We want a crystal with a minimum direct gap of 0.507 eV, to within 0.070 eV, from a list of 14 crystals of space group R3m. The calculations, with PBE in VASP 6.6.1, go one candidate at a time. The starting point is the formation energy of each candidate, which earlier calculations have already supplied:

```
candidate    formation energy (eV/atom)
Cd3PbTe4                          -0.39
K2TiWO6                           -2.42
Al4In3As3P4                       -0.38
Al4GaSb2As3                       -0.31
YSc2Ga2N5                         -1.04
Pb5Te3Se2                         -0.32
Al3In2As5                         -0.36
LiInS2                            -0.86
Mg4Te2SeS                         -1.06
Sc4InN5                           -1.27
Al5B2As5P2                        -0.23
MgCd4S5                           -0.79
ScGaN2                            -0.97
ZrHfPb2O6                         -2.55
```

Among crystals of space group R3m, a higher formation energy has mostly gone together with a smaller minimum direct gap in earlier results, and the search makes use of this.

First in line is Al5B2As5P2, with a result of 0.379 eV. The result is below the target. Turning to a crystal with a lower formation energy, we pick Al3In2As5 (-0.36 eV/atom) and get 0.533 eV. The value now falls within the accepted range around the target, so this is the crystal the search was after.